The question is which of 10 crystals of space group P6_3mc reaches a volume per atom of 22.71 Å³ to within 0.20 Å³. Candidates are calculated one after another with r2SCAN+D3(BJ) in GPAW.

Already available for all candidates is the mean atomic mass, tabulated below.

| candidate | mean atomic mass (u) |
|---|---|
| ZrSeS | 67.4 |
| ZnIn2S4 | 60.5 |
| GaInSeS | 73.9 |
| Al2TeSe | 65.1 |
| SnSeS | 76.6 |
| Ga2TeSe | 86.5 |
| SnTeSe | 108.4 |
| BiTeCl | 124.0 |
| ZrTeSe | 99.3 |
| SnS2 | 60.9 |

The choice is guided by earlier results for crystals of space group P6_3mc: in most of them, a higher mean atomic mass is accompanied by a larger volume per atom.

First to be calculated is SnS2, with 22.98 Å³. This is too high, so a crystal with a lower mean atomic mass is taken next: ZnIn2S4, with 60.5 u. It gives 22.59 Å³. The result matches the target of 22.71 Å³, so this crystal is the one looked for, found after two runs.